**Targeting a specified band gap in YCuO2 (R-3m) through control of share of Y replaced by In**

The question addressed is which share of Y replaced by In brings the band gap of YCuO2 (R-3m) to 1.1 eV, within 0.1 eV. Answers are obtained from PBEsol calculations carried out in VASP 6.6.1. Calculations are available only at the following settings: 0, 33.3, 66.7 and 100 %.

At 0 %, the initial calculation yields 2.6 eV. The first run lay at the limit of the available settings, and its value is too high. Of the settings left, 66.7 % is taken next. The result is 1.1 eV. This agrees with the target of 1.1 eV within the tolerance, and the search ends after two runs.